One of 12 palladium-doped crystals is to be identified whose substitution energy comes to 10.9 eV, within 0.2 eV. The candidates are calculated in turn with r2SCAN in VASP 6.6.1. Earlier calculations provide the distance to the site's neighbours for all candidates. These values are collected below.

```
candidate  crystal structure                      defect  mean distance to neighbours (Å)
PbTe               rock salt  Pd-doped, cell of 32 atoms                            2.951
Ag3Pt             Cu3Au type  Pd-doped, cell of 32 atoms                            2.867
ZrAu2                 I4/mmm  Pd-doped, cell of 27 atoms                            2.896
Ni2Ge               P6_3/mmc  Pd-doped, cell of 36 atoms                            2.601
Li2AgSn                F-43m  Pd-doped, cell of 32 atoms                            2.773
Nb                       bcc  Pd-doped, cell of 32 atoms                            2.857
Rb2PtCl4              P4/mmm  Pd-doped, cell of 28 atoms                            2.321
ZnO              zinc blende  Pd-doped, cell of 32 atoms                            2.154
LiNbO3                   R3c  Pd-doped, cell of 40 atoms                            1.989
Co2NiS4               spinel  Pd-doped, cell of 28 atoms                            2.289
GaInTe2                 R-3m  Pd-doped, cell of 28 atoms                            2.856
YIr2             cubic Laves  Pd-doped, cell of 24 atoms                            2.697
```

Earlier results for palladium-doped crystals show that those with a larger distance to the site's neighbours mostly have a lower substitution energy. This guides the choice of the next candidate.

Pd-doped Rb2PtCl4 is calculated first and gives −0.3 eV. Being below the target, the result points to a crystal with a smaller distance to the site's neighbours. For Pd-doped LiNbO3, with 1.989 Å, the calculation gives 10.8 eV. With this result the search among the crystals is complete, after two runs.